## Selecting among crystals of space group Imm2 that contain phosphorus by band gap

The question to be answered is which of 11 crystals of space group Imm2 that contain phosphorus has a band gap of 0.56 eV, within 0.05 eV. The band gap is calculated for one candidate at a time with SCAN in VASP. For all candidates, the mean atomic mass is known in advance. The values are as follows.

\begin{tabular}{lr}
\hline
candidate & mean atomic mass (u) \\
\hline
Ga5SbAs2P2 & 68.22 \\
In3AsPN & 77.39 \\
AlIn2SbP2 & 73.39 \\
In4BAsP4 & 66.89 \\
Al4GaP5 & 33.25 \\
In3Sb2P & 103.16 \\
TaVP2 & 73.46 \\
GaIn2SbP2 & 80.51 \\
AlIn4AsP4 & 68.51 \\
B5SbAs2P2 & 38.76 \\
GaIn4AsP4 & 72.78 \\
\hline
\end{tabular}

For crystals of space group Imm2 that contain phosphorus, earlier results indicate that the band gap is mostly smaller where the mean atomic mass is higher. This trend is used in choosing the next candidate.

Ga5SbAs2P2 is calculated first. The result is 0.66 eV. The value lies above the target. A candidate with a higher mean atomic mass is therefore needed, and GaIn4AsP4, with 72.78 u, is calculated, giving 0.80 eV. For GaIn4AsP4, the value departs from the target instead of approaching it, which shows that the mean atomic mass is not the only factor. The search goes on. A value above the target calls for a crystal with a higher mean atomic mass. The choice falls on GaIn2SbP2 (80.51 u), which yields 0.55 eV. The value of 0.55 eV for GaIn2SbP2 is close enough to the target, so no further candidates are calculated.